CsK3Br4 (Im-3m): maximum gap near the Fermi level against share of Br replaced by Se

At what share of Br replaced by Se does the maximum gap near the Fermi level of CsK3Br4 (Im-3m) equal 2.86 eV to within 0.02 eV? This is determined by PBE calculations in GPAW. Runs can be performed at 0, 6.25, 12.5 and 25 %, and at no other setting.

Starting at 12.5 %, the result is 2.82 eV. Result below target, direction unknown. Second run at 0 %: 3.84 eV. Since the target is bracketed by the runs at 0 % and 12.5 %, an intermediate setting, 6.25 %, is tried next. It gives 2.86 eV. This meets the target: at 6.25 % the value is 2.86 eV.